The aim is the biaxial strain in the (10-10) plane at which Ni4CuAgSn2 (R-3m) has a strain normal to the plane of 0.93 %, within 0.20 %. Runs with PBE in VASP 6.6.1 are used to find it. Runs are available only at -1.5, -0.75, +0.75 and +1.5 %.

At +0.75 %, the first result is -0.91 %.

It is known that a crystal that is stretched in a plane usually gets thinner across it. The value so far being too low, -1.5 % was chosen next and gave 2.26 %.

A linear estimate points to roughly -0.56 %, so the next run is at the nearest setting, -0.75 %. It gives 1.05 %.

This is within the tolerance. The search ends after three runs.

The following table gives every run described above, in order of execution.

| strain (%) | normal strain (%) |
|---|---|
| 0.75 | -0.91 |
| -1.5 | 2.26 |
| -0.75 | 1.05 |